In this exercise I search 11 crystals that contain lead for a mean nearest-neighbour distance of 2.37 Å, within 0.04 Å, calculating one candidate at a time with WC in SIESTA. The following table gives the known mean atomic mass of every candidate.

| candidate | structure | mean atomic mass (u) |
|---|---|---|
| Ca3PbO | Pm-3m | 68.69 |
| HgPbS2 | P3m1 | 117.98 |
| SnPbSeS | Pmm2 | 109.24 |
| La4Sn2Pb | I-42d | 142.89 |
| SrPb | Cmcm | 147.41 |
| Pb2SO | Pmma | 115.61 |
| In3Pb | Cmmm | 137.91 |
| PbSe | rock salt | 143.09 |
| PbSb2O6 | P-31m | 60.75 |
| GePb2C | R3m | 124.76 |
| CaPbF4 | R-3m | 53.88 |

Among crystals that contain lead, earlier results show that a higher mean atomic mass mostly comes with a larger mean nearest-neighbour distance. So I use the mean atomic mass to decide which candidate to try.

My first calculation is for SrPb, which gives 3.27 Å.

The result is above the target. I therefore choose Ca3PbO, with a lower mean atomic mass of 68.69 u, and get 2.60 Å.

I need a lower value, so I go to a crystal with a lower mean atomic mass. For CaPbF4, with 53.88 u, I get 2.38 Å.

It matches the target of 2.37 Å within the tolerance, so this is the crystal I was looking for.